**Finding the pressure that gives SnAs (rock salt) a set lattice parameter a**

For SnAs (rock salt), we search for the pressure that brings the lattice parameter a to 5.6425 Å. A result within 0.0050 Å counts as a match. The method is PBEsol, and the program is ABINIT 10.8.3. The runs are limited to 0, 1.5, 3 and 4.5 GPa.

We start at 4.5 GPa. The result is 5.6143 Å. The result was too low, so the setting had to change. From physics, pressure usually shortens the lattice parameters. This points to 1.5 GPa, which gave 5.6790 Å. From the last two runs, a straight line puts the target near 3.2 GPa. We use 3 GPa, which is nearest. This gives 5.6453 Å. This is within the tolerance, and the search is finished.